We want to find the biaxial strain in the (001) plane at which the minimum direct gap of Ba2ZrTiO6 (P4mm) reaches 2.351 eV, within 0.010 eV. To answer this, we run calculations with PBEsol in CP2K 2026.2. We can only run the calculations at -3, -1.5, 0, +1.5 and +3 %.

The search starts at -1.5 %, where the result is 2.410 eV. We are above the target but cannot yet tell which way to go, so we run at -3 % as well. This gives 2.466 eV.

Drawing a straight line through the last two results, we place the target at about +0.1 %. At 0 %, the nearest setting we can use, the result is 2.356 eV. This lies within the tolerance of the target, so the search ends after three runs.